The question is which of 15 crystals with the half-Heusler structure has a lattice parameter a of 5.1057 Å, within 0.0700 Å. The lattice parameter a is calculated with r2SCAN in VASP, one candidate at a time. Each candidate's mean atomic mass is already available and listed here.

| candidate | mean atomic mass (u) |
|---|---|
| CaAuBi | 149 |
| PdSiAs | 70 |
| HfAlPd | 104 |
| MnPtP | 94 |
| TiRhAs | 75 |
| TaIrSi | 134 |
| GaCuC | 48 |
| TiRhSb | 91 |
| CaHgBi | 150 |
| NbRuBi | 134 |
| CuPtSb | 127 |
| InTlPt | 171 |
| LiMgN | 15 |
| ZnAgN | 62 |
| InCuAu | 125 |

Earlier results for crystals with the half-Heusler structure show that those with a higher mean atomic mass mostly have a larger lattice parameter a, which helps guide the choice.

For ZnAgN, the first candidate, the calculation gives 5.4355 Å. To bring the value down, GaCuC is next, as its mean atomic mass is lower (48 u). The result is 5.0995 Å. It falls within the tolerance, so the crystal has been found.